### A target linear thermal expansion coefficient at 300 K among crystals that contain tantalum

Which of 10 crystals that contain tantalum has a linear thermal expansion coefficient at 300 K of 8.49 ×10⁻⁶/K, within 0.20 ×10⁻⁶/K? The linear thermal expansion coefficient at 300 K is calculated for one candidate at a time, with PET-OMAD-S in UPET.

The table lists the candidates with their bulk modulus. The values come from earlier calculations.

```
candidate          bulk modulus (GPa)
TaMo2 (I4/mmm)                  234.7
HfTa3C4 (Pm-3m)                 289.7
TaSiBi (P4/nmm)                 120.5
TaNbC2 (P4/mmm)                 289.6
YTaSe4 (P2/c)                    64.6
Ta2VN3 (P-6m2)                  315.0
TiTaMo2 (Heusler)               186.3
Hf3TaB8 (P6/mmm)                230.7
TiTaNbC3 (I4mm)                 276.0
TaCu2Ir (P4/mmm)                229.2
```

Among crystals that contain tantalum, a higher bulk modulus mostly goes with a smaller linear thermal expansion coefficient at 300 K, according to earlier results. The search made use of this.

First, YTaSe4 is tried. It gives a linear thermal expansion coefficient at 300 K of 9.54 ×10⁻⁶/K. This lies above the target. A higher bulk modulus is needed. TaSiBi has 120.5 GPa and gives 8.99 ×10⁻⁶/K. The last two results define a straight line. It reaches the target near a bulk modulus of 171.3 GPa. TiTaMo2, with 186.3 GPa, is closest. It yields 7.53 ×10⁻⁶/K. Of the values computed in three runs, the one for TaSiBi (8.99 ×10⁻⁶/K) came closest. By those results and the search rule, the wanted crystal should have a bulk modulus between 120.5 GPa and 186.3 GPa. No untried candidate falls there, so the search ends without a result.